This search goes through 12 crystals that contain nitrogen to find a density of 2.60 g/cm³ within 0.50 g/cm³. The calculations use BLYP+D4 in VASP, one candidate at a time. For all candidates, the mean atomic mass is known in advance, as listed below.

```
candidate    structure  mean atomic mass (u)
TaN              P-62m                  97.5
GaN           wurtzite                  41.9
BN            P6_3/mmc                  12.4
TaN            WC type                  97.5
HfN          rock salt                  96.2
AlN          rock salt                  20.5
GaN        zinc blende                  41.9
GaN          rock salt                  41.9
BN                 R3m                  12.4
BN            wurtzite                  12.4
GaN            WC type                  41.9
TaN          rock salt                  97.5
```

Earlier results are available for crystals that contain nitrogen. They show that the density mostly rises with the mean atomic mass, so a higher mean atomic mass points to a higher density. This guides the selection. Starting with GaN (wurtzite), the result is 6.07 g/cm³. The value lies above the target. The next choice is AlN, with a lower mean atomic mass of 20.5 u. It gives 4.19 g/cm³. The result is above the target. A lower mean atomic mass is chosen next: BN (P6_3/mmc), with 12.4 u, which gives 2.40 g/cm³. The crystal therefore meets the target. No further candidates were examined.